## Step by step: choosing the strain along [0001] under uniaxial stress for a wanted band gap in Si3N4 (P6_3/m)

We searched for the strain along [0001] under uniaxial stress at which Si3N4 (P6_3/m) had a band gap of 4.0 eV, allowing a deviation of 0.1 eV. All runs used AM05 in ABINIT. Before these calculations, the crystal structures had been relaxed with PBE. We restricted ourselves to 0, +0.75, +1.5 and +2.25 %, because no calculations could be carried out at any other setting.

At 0 %, the first calculation gave 4.2 eV. We had started at one end of the range, and the result there was already too high. Because no setting lay further out on that side, the search could only continue in the other direction. The next run used +1.5 % and returned 3.8 eV. We drew a straight line through the last two results. It crossed the target at about +0.75 %, so we ran the nearest available setting, +0.75 %, and got 4.0 eV. Since this was close enough to the target of 4.0 eV, no further runs were needed.